The question is which biaxial strain in the (10-10) plane brings the effective electron mass of Mg2TiSiO6 (R3) to 2.43 mₑ, within 0.01 mₑ. Calculations with r2SCAN in VASP 6.6.1 answer it. The set of possible settings is limited to -1.6, -0.8, 0, +0.8 and +1.6 %.

Starting at -1.6 % yields 2.51 mₑ. The first setting lay at the edge of the range. The resulting value was too high. The search could only continue in one direction. It continued with -0.8 %. The value there is 2.47 mₑ. A straight line through the last two runs reaches the target near 0.00 %. The nearest available setting is 0 %. It gives 2.43 mₑ. This matches the target within the tolerance. The search ends here.

The runs are collected below. They are listed in the order they were carried out.

| strain (%) | electron mass (mₑ) |
|---|---|
| -1.6 | 2.51 |
| -0.8 | 2.47 |
| 0 | 2.43 |